We want to know at which biaxial strain in the (10-10) plane the volume per atom of MgZnO2 (P3m1) comes to 9.69 Å³, give or take 0.01 Å³. The calculations were done with CHGNet 0.3.0 in the chgnet package. Keep in mind that we can run it at -3, -2, -1 and 0 %, and at no other setting.

The first run was at 0 %, with a result of 9.89 Å³. The value so far is too high. Since stretching a crystal usually gives it more volume, the next setting belongs on the side that corrects this, so I tried −1 %, which gives 9.79 Å³.

Going by a straight line through the last two points, the target should be reached near −2.0 %. The nearest available setting, −2 %, gave 9.69 Å³. That meets the target within the tolerance, so there was no need to go further. In all, the search used three runs.